**Finding the right pressure for the lattice parameter a of SiO2 (C222_1)**

You wanted to know what pressure brings the lattice parameter a of SiO2 (C222_1) to 4.94 Å, give or take 0.02 Å. I ran r2SCAN calculations in the unnamed code to find out. The calculations can only be run at 0, 1.5, 3 and 4.5 GPa.

Starting at 1.5 GPa, I obtained 4.78 Å.
Because pressure usually shortens the lattice parameters, a value that is too low tells you which side of the range to search. I therefore went to 0 GPa and got 4.93 Å.
That falls within the tolerance, so no further runs were needed.